Among 11 crystals that contain copper, we seek a density of 14.982 g/cm³, within 0.400 g/cm³. Each trial is one MS2 calculation in GPAW.

The candidates, with their known mean atomic mass:

```
candidate     structure  mean atomic mass (u)
MgCu2Ge         Heusler                  56.0
CuAu             P4/mmm                 130.3
InCuSeS            Pmm2                  72.3
Zr3Cu        Cu3Au type                  84.3
CuCl        zinc blende                  49.5
CuInS2            P-4m2                  60.6
Cu3Pt        Cu3Au type                  96.4
CuI         zinc blende                  95.2
Al2Cu      antifluorite                  39.2
Na2InCuP2         P-4m2                  47.7
In2Cu      antifluorite                  97.7
```

For crystals that contain copper, earlier results show that those with a higher mean atomic mass mostly have a higher density, so the choice follows mean atomic mass.

The search begins with Na2InCuP2, giving 4.071 g/cm³. To bring the value up, we choose a higher mean atomic mass. CuAu has 130.3 u and gives 15.153 g/cm³. Its value matches 14.982 g/cm³ within the tolerance, so this is the crystal looked for.